At what biaxial strain in its plane does the maximum zone-centre phonon frequency without LO shift of GeSnSe4 (single layer) reach 275.8 cm⁻¹, within 0.5 cm⁻¹? Calculations with LDA in GPAW answer this. The available settings are 0, +0.8, +1.6 and +2.4 %. No others can be computed.

Start at 0 %. This gives 286.8 cm⁻¹. The value from the first run is too high. That run used an extreme setting, so every remaining setting lies on one side. We try +1.6 % next and get 279.6 cm⁻¹. By a linear estimate, the target lies at about +2.44 %. The closest available setting is +2.4 %, and it gives 275.9 cm⁻¹. The target is 275.8 cm⁻¹, and this result lies within the tolerance. We stop here.